To find which of 13 crystals of space group Imm2 reaches a band gap of 0.49 eV (within 0.09 eV), I calculated candidates one after the other using PBEsol in GPAW. Earlier calculations already give the mean nearest-neighbour distance of every candidate, listed below.

| candidate | mean nearest-neighbour distance (Å) |
|---|---|
| TiTaCo2Ru2 | 2.5285 |
| Nb2SiS | 2.5111 |
| SnPb2SeS2 | 2.9136 |
| CsRbPdBr5F | 2.6154 |
| Al4GaAs5 | 2.4609 |
| In5As3P2 | 2.5766 |
| MgZn2Te3 | 2.6492 |
| ZrHfTiSiO8 | 1.8821 |
| Mg2CdWSe6 | 2.4645 |
| ZrHfRe2W2 | 2.7879 |
| AgNO2 | 1.4814 |
| BaSrZr2O6 | 2.1898 |
| AlGaInAs3 | 2.4946 |

The guide here was a trend from earlier results for crystals of space group Imm2, in which a larger mean nearest-neighbour distance mostly comes with a smaller band gap.

I started with SnPb2SeS2, which gave 0.00 eV.

Too low, so I picked ZrHfRe2W2, whose mean nearest-neighbour distance of 2.7879 Å is smaller. Its result was 0.00 eV.

That is too low, so the next candidate needed a smaller mean nearest-neighbour distance: CsRbPdBr5F, with 2.6154 Å. It gave 0.53 eV.

That matches the target of 0.49 eV, so the search among the crystals ended here after three runs.